**Finding the biaxial strain in the (001) plane that gives BaCaW2O8 (I-4) its desired density**

The aim here is to find the biaxial strain in the (001) plane at which BaCaW2O8 (I-4) attains a density of 6.396 g/cm³, to within 0.005 g/cm³. The answer comes from calculations with PBEsol, run in GPAW. Within this study, a crystal can be computed at -1.5, -1, -0.5 and 0 % only.

At 0 %, the starting point, the calculation returns 6.330 g/cm³.

It is well established that stretching a crystal usually lowers its density. As the current result was too low, the setting −1 % was the sensible next choice, and it returned 6.394 g/cm³. The result falls within the tolerance, which concludes the search.